We look for the biaxial strain in the (001) plane at which CuAuPd4Sn2 (Pmmm) has a density of states near the Fermi level of 0.559 states/eV per atom. A deviation of up to 0.005 states/eV per atom is accepted. The calculations use PBEsol in the unnamed code. We can run calculations at the following settings only: -4.5, -3, -1.5 and 0 %.

We begin with a run at 0 %. This gives 0.579 states/eV per atom.

With the starting setting at the edge of what is available and its result above the target, the search can only proceed in one direction. It moves to -3 %, where the calculation returns 0.523 states/eV per atom.

A straight line through the two latest runs suggests about -1.1 %. The run is made at -1.5 %, the closest available setting. It gives 0.559 states/eV per atom.

This is within the tolerance of the target. The search stops here.